### Finding the thickness of a film with (110) faces that gives Mg3BN3 (P4/mmm) the wanted band gap

Question: at which thickness of a film with (110) faces does Mg3BN3 (P4/mmm) reach a band gap of 0.82 eV, to within 0.03 eV? The answer comes from r2SCAN calculations run in VASP 6.6.1. Runs exist for 4.4, 6.5, 8.7 and 10.9 Å and for no other settings.

The first run, at 6.5 Å, gives 0.99 eV.

That is too high, and one run doesn't show which way to go, so a second run follows at 8.7 Å. It gives 0.94 eV.

That moved toward the target but fell short, so we continue to 10.9 Å and get 0.83 eV.

This is close enough to the target of 0.82 eV, and the search ends after three runs.